## Finding the biaxial strain in the (010) plane that gives W2TeSe3 (Imm2) a chosen band gap

The question is which biaxial strain in the (010) plane gives W2TeSe3 (Imm2) a band gap of 0.31 eV, with a tolerance of 0.03 eV. Runs with PBE+D3(BJ) in VASP settle it. The setting must come from the list -3.6, -2.4, -1.2 and 0 %, as these are the only values at which a run is possible.

The search opens with a run at 0 %. It yields 0.84 eV. With the first run at the outermost setting and its value too high, all remaining settings lie on a single side. The calculation therefore continues with -1.2 %, which yields 0.73 eV.

The last change points the right way without reaching the target, so we push on to -2.4 %. There we find 0.52 eV. The last two runs, joined by a straight line, point to roughly -3.6 %. We choose -3.6 %, the nearest available setting, and find 0.31 eV. This lies within the tolerance, and the search ends after four runs.

For reference, the next table gathers all of these runs in the sequence in which they were performed.

| strain (%) | band gap (eV) |
|---|---|
| 0 | 0.84 |
| -1.2 | 0.73 |
| -2.4 | 0.52 |
| -3.6 | 0.31 |